Picking a candidate from crystals of space group Cm with a given longitudinal speed of sound

The question is which of 15 crystals of space group Cm has a longitudinal speed of sound of 5.908 km/s, within 0.100 km/s. The longitudinal speed of sound is calculated with PET-OMAD-S in UPET 0.3.1, one candidate at a time. From earlier calculations we already know the mean nearest-neighbour distance of each candidate:

| candidate | mean nearest-neighbour distance (Å) |
|---|---|
| InB4P5 | 2.0203 |
| Si2Sn | 2.4280 |
| ZnCd4Se3S2 | 2.4891 |
| Zr2WMoN4 | 2.1894 |
| AlGaIn3As3P2 | 2.4681 |
| Zr3HfSi8 | 2.5618 |
| MgPb4Se2S3 | 2.7912 |
| Al5AsP4 | 2.3753 |
| TiTa4NbC6 | 2.1870 |
| AlGaIn2Sb2As2 | 2.5691 |
| SiGe11 | 2.4354 |
| GaIn3Te3Se | 2.9213 |
| AlGa6Sb2As5 | 2.4782 |
| WMoSi2Ge2 | 2.6198 |
| ScAlInN3 | 1.9997 |

Among crystals of space group Cm, a larger mean nearest-neighbour distance has mostly gone together with a lower longitudinal speed of sound in earlier results, and we can use that to pick candidates.

For AlGaIn2Sb2As2, the first one tried, the longitudinal speed of sound is 3.997 km/s. The result is below the target, so I moved to a crystal with a smaller mean nearest-neighbour distance, namely Zr2WMoN4 (2.1894 Å). That gives 7.130 km/s. Drawing a straight line through the last two points, the target sits near a mean nearest-neighbour distance of 2.3375 Å. The closest remaining crystal is Al5AsP4, at 2.3753 Å, which gives 7.122 km/s. We are above the target, so I chose Zr3HfSi8, which has a larger mean nearest-neighbour distance (2.5618 Å). The calculation gives 6.602 km/s. Here is where things stand after four runs: no match. The rule we searched by, together with what the runs gave, puts the mean nearest-neighbour distance of the wanted crystal somewhere from 2.5618 Å to 2.5691 Å. None of the remaining untried candidates sits in that range. Of everything computed, Zr3HfSi8 came nearest, with 6.602 km/s.